Which of 13 films that contain arsenic has an electron affinity of 3.353 eV, within 0.050 eV? Candidates are calculated one after another with PBE+D3(BJ), run in CP2K. The crystal structures had been relaxed with a different method, PBE, before these calculations.

The candidates and their band gap, taken from earlier calculations:

```
candidate	crystal structure	film	band gap (eV)
Al3Ga2SbAs4(11-20)	R3m	4.1 Å	1.71
GaInAsN(11-20)	P3m1	7.6 Å	0.53
Al2Ga3As3P2(11-20)	R3m	8.0 Å	1.15
AlGa2SbAs2(100)	I-4m2	8.4 Å	0.80
InAs(11-20)	wurtzite	4.4 Å	1.83
Al2In3Sb3As2(100)	Imm2	8.9 Å	0.74
Al3SbAsP(010)	Imm2	4.1 Å	1.40
TlAs(110)	–	9 Å, As at the surface	0.28
In2BAs3(11-20)	P3m1	4.1 Å	1.46
GaAs(110)	zinc blende	16.3 Å	0.69
Al2AsP(11-20)	R3m	6.0 Å	0.32
Ba3Zn2As4(010)	C2/m	4.5 Å	0.38
GaInAs2(11-20)	P3m1	4.2 Å	1.78
```

Earlier results for films that contain arsenic show that those with a larger band gap mostly have a smaller electron affinity. This was used to guide the choice.

First candidate: TlAs(110). Result: 4.388 eV. The value lies above the target. A larger band gap is therefore sought, and Al2Ga3As3P2(11-20), at 1.15 eV, gives 4.092 eV. To bring the result down, Al3Ga2SbAs4(11-20) is calculated next, with a larger band gap of 1.71 eV. It gives 3.568 eV. Too high. Next comes InAs(11-20), whose band gap is larger (1.83 eV). Result: 3.369 eV. The target of 3.353 eV is met by this crystal. The search is complete after four runs.